## A search over the pressure for a target density of InCuTeO (Pmm2)

For InCuTeO (Pmm2), I determine with PBEsol calculations in VASP the pressure at which the density comes to 6.65 g/cm³ within 0.01 g/cm³. Calculations were feasible at 0, 0.5, 1 and 2 GPa and at no other setting.

I start at 0 GPa and obtain 6.56 g/cm³. At this point my result was too low. It is known that pressure raises the density, so the next setting I chose was 0.5 GPa, and it yielded 6.60 g/cm³. From a linear estimate based on the last two runs, I expect the target near 1.13 GPa. I run the closest available setting, 1 GPa, and obtain 6.65 g/cm³. The result agrees with 6.65 g/cm³ within the tolerance, which concluded the search. In total I made three runs.